**Which of the crystals that contain zinc has the wanted density**

The task is to find, among 15 crystals that contain zinc, a crystal with a density of 6.286 g/cm³, give or take 0.200 g/cm³. We compute the candidates one by one with PBEsol in VASP. The table lists the known mean atomic mass of every candidate.

```json
[
  {"candidate": "ZnAg2SiSO3", "structure": "Pc", "mean atomic mass (u)": 48.66},
  {"candidate": "ZnWO4", "structure": "P2/c", "mean atomic mass (u)": 52.20},
  {"candidate": "Zn3HgSe4", "structure": "R3m", "mean atomic mass (u)": 89.08},
  {"candidate": "Sc3Zn", "structure": "Cu3Au type", "mean atomic mass (u)": 50.06},
  {"candidate": "MgZnSn2O6", "structure": "R3", "mean atomic mass (u)": 42.31},
  {"candidate": "MgZn3O4", "structure": "P-43m", "mean atomic mass (u)": 35.56},
  {"candidate": "Zn3Sn2Te5", "structure": "C2/m", "mean atomic mass (u)": 107.16},
  {"candidate": "ZnSe", "structure": "P6_222", "mean atomic mass (u)": 72.18},
  {"candidate": "HfZn2Ga", "structure": "P4/mmm", "mean atomic mass (u)": 94.74},
  {"candidate": "Zn2In3CdPt2", "structure": "I4mm", "mean atomic mass (u)": 122.22},
  {"candidate": "Rb3KZnP2", "structure": "R3m", "mean atomic mass (u)": 60.40},
  {"candidate": "Mg3Zn2CdO6", "structure": "P31m", "mean atomic mass (u)": 34.34},
  {"candidate": "MgZnSe2", "structure": "R3m", "mean atomic mass (u)": 61.91},
  {"candidate": "Mg3Zn3TeSe3S2", "structure": "Pm", "mean atomic mass (u)": 58.14},
  {"candidate": "ZnCd3Se4", "structure": "Cm", "mean atomic mass (u)": 89.81}
]
```

We use a trend from earlier results for crystals that contain zinc: where the mean atomic mass is higher, the density is mostly higher.

The first candidate is Sc3Zn. Its density comes out as 4.081 g/cm³. Below target. ZnSe has a higher mean atomic mass, 72.18 u, and gives 5.936 g/cm³. Too low. Next is Zn3HgSe4, whose mean atomic mass is higher, at 89.08 u. The result is 6.178 g/cm³. The result meets the target of 6.286 g/cm³, so this is our crystal.